## Matching a required band gap among crystals of space group Cm

Among 11 crystals of space group Cm, which one reaches a band gap of 1.65 eV within 0.10 eV? AM05 calculations in VASP test one candidate at a time. The crystal structures were relaxed with PBE beforehand.

The mean atomic mass of the candidates, known in advance, is listed below.

| candidate | mean atomic mass (u) |
|---|---|
| Ga2SiGeO7 | 32 |
| AlGa5P6 | 47 |
| GaIn3As4 | 89 |
| GaIn3Sb2As2 | 101 |
| TaSi3C4 | 39 |
| Al5GaAs6 | 55 |
| Ge2TeS | 76 |
| AlGaO3 | 29 |
| ZrHfGe2O8 | 45 |
| HfTiGe2O8 | 42 |
| Si3Ge8Sn3 | 73 |

For crystals of space group Cm, earlier results link a higher mean atomic mass to a smaller band gap in most cases. The choice of the next candidate follows this trend.

The search starts with Si3Ge8Sn3, which gives 0.00 eV.

The value is too low. With a lower mean atomic mass of 42 u, HfTiGe2O8 is next and gives 2.74 eV.

A straight line through the last two results puts the target at a mean atomic mass of about 54 u. Of the crystals left, Al5GaAs6 comes nearest (55 u) and gives 1.08 eV.

By a linear estimate, the target lies at a mean atomic mass of about 51 u. The next candidate is AlGa5P6, nearest at 47 u, with a result of 1.62 eV.

This crystal meets the target of 1.65 eV within the tolerance and is the one that was looked for.